With PW91 in GPAW 26.7.0, 11 films that contain sulfur are calculated one at a time until an ionisation energy within 0.05 eV of 5.06 eV is found. Before these calculations, all structures were relaxed with PBE. The table below lists the band gap of each candidate, taken from earlier calculations.

```
candidate,crystal structure,film,band gap (eV)
Mg2SeS(11-20),P3m1,6.2 Å,2.95
CdS(110),zinc blende,8.4 Å,1.67
Ge2SnTe2S(010),Cm,8.4 Å,0.80
ZnCdSeS(11-20),P3m1,8.2 Å,1.91
K6Au6Ge3Se8S4(010),–,"10 Å, S at the surface",1.50
Sb4Te3S3(010),C2/m,8.2 Å,1.25
AgBiS2(11-20),R-3m,8.1 Å,0.99
GaInS3(11-20),R3c,9.7 Å,0.92
WSBr(001),F-43m,15.1 Å,0.62
Mg2TeS(010),Cm,4.3 Å,3.16
MgZn3Se2S2(11-20),P3m1,10.0 Å,2.15
```

Earlier results for films that contain sulfur show that those with a larger band gap mostly have a higher ionisation energy. This guides the choice of candidates.

The first candidate is ZnCdSeS(11-20), and its ionisation energy comes out at 6.08 eV. Above target. Next: WSBr(001), smaller band gap (0.62 eV). Result: 4.67 eV. Estimate (straight line through the last two results): band gap about 0.98 eV. Nearest remaining: AgBiS2(11-20) (0.99 eV). Result: 4.84 eV. The last two results, taken on a straight line, point to a band gap of about 1.47 eV. The next candidate is therefore K6Au6Ge3Se8S4(010) (1.50 eV), giving 5.07 eV. This is the crystal that was sought, and the search ends.